Reaching a chosen band gap in GaIn3Se4 (P3m1) by adjusting strain along [11-20] under uniaxial stress

For GaIn3Se4 (P3m1), we search for the strain along [11-20] under uniaxial stress that yields a band gap of 0.479 eV, allowing a deviation of 0.010 eV. Each trial is a calculation with PBE+D3(BJ) in VASP. For this question we are restricted to runs at -2, -1, 0, +1 and +2 %.

We begin at +1 %, where the calculation yields 0.284 eV. Because the value falls short of the target and one point alone does not reveal the trend, we add a run at -1 %, which yields 0.415 eV.

From the last two points, a straight line hits the target at about -2.0 %. Running at -2 %, as close as the settings allow, yields 0.478 eV. This meets the target of 0.479 eV within the tolerance, and so the search is finished.